To identify which of 13 crystals that contain indium had a minimum direct gap of 1.28 eV within 0.05 eV, the candidates were calculated individually with PBE+D3(BJ) in CP2K. Structural relaxation had been carried out separately, with PBE, prior to these calculations. The following table gives the mean atomic mass of each candidate, which was known before the search began.

```
candidate          mean atomic mass (u)
In2CdO4 (spinel)                     58
Ga3In4P7 (R3m)                       63
Al3In4P7 (R3m)                       54
AlGa6InP8 (Pm)                       50
AlGaIn2P4 (Pm)                       56
InP3O9 (Cc)                          27
GaInO3 (R32)                         47
AlInO3 (R-3c)                        38
Al2Ga3InN6 (P3m1)                    38
Al2InAs2P (Imm2)                     58
AlGa3In3P7 (R3m)                     57
AlIn4P5 (I-4)                        64
CaIn2Se4 (I-42m)                     84
```

The choice of candidates was guided by earlier results for crystals that contain indium, in which the minimum direct gap was mostly smaller where the mean atomic mass was higher. The first calculation, for Ga3In4P7, yielded 0.49 eV. As the value fell short of the target, the next candidate was AlGa6InP8, whose mean atomic mass was lower at 50 u. The result was 1.28 eV. The crystal was therefore the one sought, and the search concluded.